Tuning the electron affinity of In2Se3 (Imm2) by thickness of a film with (100) faces

Target: an electron affinity of 4.348 eV for In2Se3 (Imm2), to within 0.030 eV. Variable: thickness of a film with (100) faces. Calculations: HSE06@PBE, GPAW. The crystal structures were relaxed beforehand with PBE. Calculations are available only at 4.2, 6.2, 8.3 and 10.4 Å.

The search begins at 8.3 Å with a result of 4.207 eV. The result lies below the target. To find out which way the value moves, a run at 10.4 Å is made, giving 4.339 eV. This is within the tolerance of the target, and the search ends.